**Matching a desired band gap across crystals of four elements**

To find which of 12 crystals of four elements reaches a band gap of 2.822 eV within 0.100 eV, the candidates are calculated one after another with CP2K at the PBE level. The formation energy of each candidate is known from earlier calculations and is listed in the following table.

<table>
<tr><th>candidate</th><th>formation energy (eV/atom)</th></tr>
<tr><td>Si3GeSnC3 (Cm)</td><td>0.51</td></tr>
<tr><td>AlInSbP (P3m1)</td><td>−0.24</td></tr>
<tr><td>Co2PdPtO4 (C2/m)</td><td>−0.83</td></tr>
<tr><td>Cs2Ge2I3Br3 (Pmmm)</td><td>−1.09</td></tr>
<tr><td>Ta2SbAsO8 (Pnn2)</td><td>−2.15</td></tr>
<tr><td>NaLaZr2O6 (Pmm2)</td><td>−3.15</td></tr>
<tr><td>LaAl2BiO6 (R32)</td><td>−2.58</td></tr>
<tr><td>Sc2SnPbO6 (Pmn2_1)</td><td>−2.33</td></tr>
<tr><td>Pb6Te3Se2S (C2)</td><td>−0.46</td></tr>
<tr><td>ZrHfMoSi6 (P2)</td><td>−0.49</td></tr>
<tr><td>Hf2V2WMo (C2/m)</td><td>−0.13</td></tr>
<tr><td>NaTiCuN2 (P-4m2)</td><td>−0.61</td></tr>
</table>

Among crystals of four elements, earlier results indicate that a higher formation energy mostly goes together with a smaller band gap, which served as a guide in selecting the next candidate.

Calculated first, NaTiCuN2 has a band gap of 1.126 eV.

Because the last value is too low, Ta2SbAsO8 is chosen next for its lower formation energy of −2.15 eV/atom, yielding 2.870 eV.

The crystal thus satisfies the requirement, and the search concluded after two runs.